Here the task is to pick, out of 13 crystals of space group R3m, one whose static permittivity is 10.74, within 0.60. Each candidate is run separately with PBE in the unnamed code. The table below lists the band gap of each candidate, as known from earlier calculations.

```
candidate	band gap (eV)
MgZn2Cd2S5	1.52
Tl3AsS3	1.24
ZnPbSeS	1.15
ZnPb3Se3S	0.95
NbCu3SeS3	1.56
ZnS	2.04
BaCaNCl	1.79
NbCu3Se3S	1.39
Si2GeN4	2.54
Al5AsP4	1.34
ZnPbTeSe	0.94
ZnBe3Se3S	2.64
YSc2InN4	0.79
```

The choice is guided by a trend seen in earlier results for crystals of space group R3m: a larger band gap mostly goes with a lower static permittivity.

First up is NbCu3Se3S, which gives 7.39.

With the last result too low, Tl3AsS3 follows (band gap 1.24 eV, which is smaller), and it gives 21.30.

Drawing a straight line through the last two points, the target sits near a band gap of 1.35 eV. The closest remaining candidate is Al5AsP4 at 1.34 eV, which gives 10.61.

With that, the search is over, since this crystal meets the target within tolerance.